Using PBE+D3 in GPAW, we calculate the band gap of 10 crystals of space group C2/m one by one until we find a value within 0.100 eV of 4.368 eV. Before these calculations, all structures had been relaxed with PBE+D3(BJ). Each candidate's mean atomic mass is known beforehand and appears in the table below.

```
candidate  mean atomic mass (u)
CuAsBr4                   76.35
Mg2SnBr6                  71.86
AgBiCl4                   76.44
BiSb3Te6                 133.99
Bi4AsTe4I                154.81
MgHgS10                   45.46
CdHgCl4                   75.80
As2Se3                    77.35
AgAsBr4                   83.73
MgZnCl4                   38.58
```

Among crystals of space group C2/m, a higher mean atomic mass has mostly gone with a smaller band gap in earlier results, and this guides which candidate to try next.

The first candidate is BiSb3Te6, and its band gap comes out at 0.000 eV. Since the value is too low, the next choice is MgHgS10, whose mean atomic mass of 45.46 u is lower. It yields 0.203 eV. The result falls short, so we pick MgZnCl4, with a lower mean atomic mass of 38.58 u. Its result is 4.397 eV. That meets the requirement, and this crystal is the one the search was after. The search took three runs.